To find the shear strain between [100] and [001] at which ScAlN2 (P4/mmm) has a band gap of 1.67 eV within 0.01 eV, runs at several settings are calculated with G0W0@PBE in VASP. Structural relaxation was done beforehand with r2SCAN, a different method from that of the calculations themselves. Calculations are available only at 0, +1.5, +3 and +4.5 %.

The search begins at +3 %, which gives 1.71 eV.

The value is too high, and a single run does not tell which direction to take, so a second run follows at +1.5 %, giving 1.77 eV.

A linear estimate from the two latest runs gives about +4.0 %. Running at +4.5 %, the closest available setting, yields 1.65 eV.

Since +3 % and +4.5 % are neighbouring settings whose results bracket the target of 1.67 eV, and neither is within the tolerance, no setting fits. The best available is +4.5 %, giving 1.65 eV. Joining the two results by a straight line suggests about +4.0 %.